## Searching crystals that contain silicon for a target maximum zone-centre phonon frequency without LO shift

We search 13 crystals that contain silicon for one with a maximum zone-centre phonon frequency without LO shift of 523.59 cm⁻¹, within 1.00 cm⁻¹, computing candidates one by one with Tersoff in LAMMPS 22 Jul 2025.

From earlier calculations, the bulk modulus of every candidate is already known:

\begin{tabular}{lr}
\hline
candidate & bulk modulus (GPa) \\
\hline
Si9Ge5 (Cm) & 89.4 \\
SiC (zinc blende) & 224.2 \\
Si5Ge7 (Cm) & 84.4 \\
Si9Ge (I-4) & 95.4 \\
Si9Ge (R3m) & 95.4 \\
Si7Ge (P-43m) & 94.8 \\
Si11Ge (C2) & 95.8 \\
Si5Ge3 (P-43m) & 89.0 \\
SiGe (Imm2) & 86.2 \\
Si7Ge3 (R3m) & 90.7 \\
Si13Ge (Cm) & 96.1 \\
Si9Ge (Imm2) & 95.4 \\
SiGe (R-3m) & 86.1 \\
\hline
\end{tabular}

The choice is guided by earlier results for crystals that contain silicon: where the bulk modulus is higher, the maximum zone-centre phonon frequency without LO shift is mostly higher as well.

The first candidate is Si9Ge (R3m), with a maximum zone-centre phonon frequency without LO shift of 530.18 cm⁻¹. Above target, so we choose a lower bulk modulus. Si7Ge (94.8 GPa) gives 527.37 cm⁻¹. The value lies above the target. Next is Si7Ge3, whose bulk modulus of 90.7 GPa is lower, and it gives 523.56 cm⁻¹. The search is therefore over: this crystal meets 523.59 cm⁻¹.